Task for SnS2 (CdI2 type): tune the biaxial strain in the (0001) plane until the maximum zone-centre phonon frequency without LO shift hits 321.1 cm⁻¹, within 0.7 cm⁻¹. All runs use MACE-MPA-0+D3(BJ) in MACE 0.3.16. The setup allows runs at -1, -0.5, 0, +0.5 and +1 % and at no other settings.

The run at 0 % gives 319.8 cm⁻¹. That is too low, and one run does not show which way to go. A second run at +0.5 % gives 316.2 cm⁻¹. The last step goes the wrong way. We switch to -0.5 %, on the other side, and get 323.3 cm⁻¹. The search ends here without a setting that fits. Results for -0.5 % and 0 % lie on either side of 321.1 cm⁻¹, and neither is close enough. Of the two, 0 % is closest, giving 319.8 cm⁻¹. Interpolating linearly between them gives about -0.19 %.